## Matching a required elastic constant C12 within a set of crystals of space group P4/mmm

Calculations with PET-OMat-S in UPET 0.3.1 were run on one candidate at a time to find which of 11 crystals of space group P4/mmm had an elastic constant C12 of 32.6 GPa, within 5.0 GPa. For each candidate, volume per atom was available from earlier calculations and is shown here.

| candidate | volume per atom (Å³) |
|---|---|
| Al4CoNiCu2 | 12.50 |
| LiBi | 24.23 |
| Al3Co2Ag | 13.27 |
| FeRu6Sb | 14.22 |
| KGdRu2S6 | 20.13 |
| TaAlRu2 | 14.84 |
| CoNi6Pt | 11.46 |
| Sr2VPtO6 | 12.57 |
| Ba2VAsO6 | 13.37 |
| In2NiSn | 21.34 |
| InPd2Sn | 18.56 |

In earlier results for crystals of space group P4/mmm, a lower elastic constant C12 was mostly found where the volume per atom was larger. This trend guided the search.

Starting with InPd2Sn, the result was 81.1 GPa. Since the last result exceeded the target, LiBi was tried next, as its volume per atom of 24.23 Å³ was larger. It gave 31.8 GPa. Its result lay close enough to the target of 32.6 GPa, so this was the crystal that was looked for.